The aim is to find the biaxial strain in the (001) plane at which the strain normal to the plane of GaInO3 (C2/m) reaches -0.551 %, within 0.100 %. Calculations with PBEsol in VASP answer this. Runs were possible only at the settings -1.6, -0.8, +0.8 and +1.6 %.

A first calculation at +1.6 % returns -1.065 %.

The result so far is too low. It is known that a crystal that is stretched in a plane usually gets thinner across it. The next run therefore uses -0.8 %. It gives 0.584 %.

By a linear estimate, the target lies at roughly +0.85 %. The run is made at +0.8 %, the nearest available setting. It returns -0.558 %.

The tolerance is met, and the search stops after three runs.